At which share of Sr replaced by Mg does the lattice parameter c of Sr (hcp) come to 6.7673 Å, within 0.0800 Å? This is answered by PBE calculations carried out in GPAW. The settings available for runs are limited to 0, 12.5, 50 and 75 %.

A first run is made at 75 %, giving 5.3840 Å.

With the end of the range already tried and found too low, the remaining settings all lay on one side. Of these, 50 % was chosen next. It gave 5.9115 Å.

From a straight line through the last two results, the target is expected at about 9 %. The run at 12.5 %, the nearest possible, gives 6.7346 Å.

This result lies within the tolerance of the target value, so no further runs were made.